The maximum zone-centre phonon frequency without LO shift of SiGe2 (I-4m2) as a function of biaxial strain in the (110) plane: locating a target value

Using PBEsol in GPAW, we search for the biaxial strain in the (110) plane at which the maximum zone-centre phonon frequency without LO shift of SiGe2 (I-4m2) equals 396.7 cm⁻¹, give or take 1.0 cm⁻¹. Since calculations could be done at -2, -1, 0, +1 and +2 % only, the question must be answered among these values.

The first run, at 0 %, gives 400.7 cm⁻¹. This is too high, and a single run does not tell us which way to move, so a second run is made at −1 %. It gives 405.2 cm⁻¹.

The linear estimate from the last two runs is about +0.9 %. The nearest setting we can use is +1 %, giving 396.2 cm⁻¹. We have thus reached 396.7 cm⁻¹ within the tolerance, and the search finishes here.

The runs described above are listed below in the order in which they were carried out.

```
strain (%)  max. phonon at Γ, no LO shift (cm⁻¹)
0                                          400.7
−1                                         405.2
1                                          396.2
```